Finding the biaxial strain in the (100) plane at which Hf5Nb3C8 (P4/mmm) reaches a given volume per atom

For Hf5Nb3C8 (P4/mmm), the biaxial strain in the (100) plane is sought at which the volume per atom comes to 11.863 Å³ within 0.030 Å³. The runs use PET-MAD-S 1.6 in UPET 0.3.1. Calculations are available only at the following settings: -1.5, -0.75, 0, +0.75 and +1.5 %.

The search begins at +0.75 %, with a result of 12.135 Å³.

Because stretching a crystal usually gives it more volume and the value so far is too high, -0.75 % is the setting to try next. It gives 11.875 Å³.

The value falls inside the tolerance around the target, 11.863 Å³, and the search ends.